We want to know at which biaxial strain in the (100) plane the volume per atom of NbWSi3Ge (Amm2) reaches 14.39 Å³, within 0.06 Å³. We answer this with PBEsol calculations in GPAW. Runs are available at 0, +1.2, +2.4 and +3.6 % and at no other settings.

A first calculation at 0 % returns 14.28 Å³. The value obtained so far is too low. Since stretching a crystal usually gives it more volume, the next run uses +1.2 %, which gives 14.57 Å³. Since 0 % and +1.2 % are neighbours among the available settings and the target of 14.39 Å³ lies between their results, there is nothing further to try. Neither result is within the tolerance. The nearer one belongs to 0 %, at 14.28 Å³. Interpolating linearly between them, the target would be met at roughly +0.5 %.